# Screening crystals that contain niobium for a target formation energy

Among 12 crystals that contain niobium, I look for one with a formation energy of -0.792 eV/atom, within 0.080 eV/atom, calculating one candidate at a time with PBE in VASP. Each candidate's mean atomic mass, already known beforehand, is in the table below.

```
candidate   structure  mean atomic mass (u)
TaNb2C3          C2/m                    67
Li2NbBiO6         R32                    41
YNbMn2O6           Cc                    39
Nb2WMoO8         C2/m                    49
TaNbCu2O6          R3                    50
Nb5MoN6         P-6m2                    54
NbCrP            Pnma                    59
ZrNb3Mo2C3       P3m1                    66
BaNbSbO6         P312                    50
Nb2Se5           C2/m                    83
Ti3NbSi4         Pmmm                    44
Li2MgNb2O7     I4/mmm                    28
```

Among crystals that contain niobium, a higher mean atomic mass mostly goes with a higher formation energy, according to earlier results. That guides which candidate I try. First comes ZrNb3Mo2C3. Its formation energy is -0.434 eV/atom. Since the result lies above the target, I pick NbCrP, whose mean atomic mass is lower at 59 u. It gives -0.747 eV/atom. That is within the tolerance, so this is the crystal the search was for.